### Tuning the density of TiPtIr2Si4 (Pm) by strain along [001] under uniaxial stress

Which strain along [001] under uniaxial stress brings the density of TiPtIr2Si4 (Pm) to 10.29 g/cm³, within 0.01 g/cm³? PET-MAD-S 1.6 calculations in UPET 0.3.1 are made at several settings to find out. The available settings are limited to -3, -1.5, 0, +1.5 and +3 %.

The run at 0 % comes first and gives 10.25 g/cm³.

So far the value was too low. The next setting, -1.5 %, lies on the side indicated by the fact that stretching a crystal usually lowers its density. Its result was 10.29 g/cm³.

This lies within the tolerance of the target, so the search ends.